We looked for the pressure at which the band gap of Na2TaNbO6 (Pmm2) comes to 1.882 eV, allowing a tolerance of 0.005 eV. Each run used WC in SIESTA 5.4.2. The geometries used here come from an earlier relaxation with r2SCAN, not with the method that produced the tabulated values. Calculations are available only at the following settings: 0, 3, 6, 9 and 12 GPa.

The first run, at 0 GPa, gives 1.869 eV.

The first run sat at one end of the available settings and its value came out too low. That leaves only the settings on one side, so the next run uses 6 GPa, which gives 1.908 eV.

A straight-line estimate through the last two runs lands at about 2.0 GPa. Since 3 GPa is the nearest available setting, that was run next, giving 1.885 eV.

This is within the tolerance of the target, so the search stops here after three runs.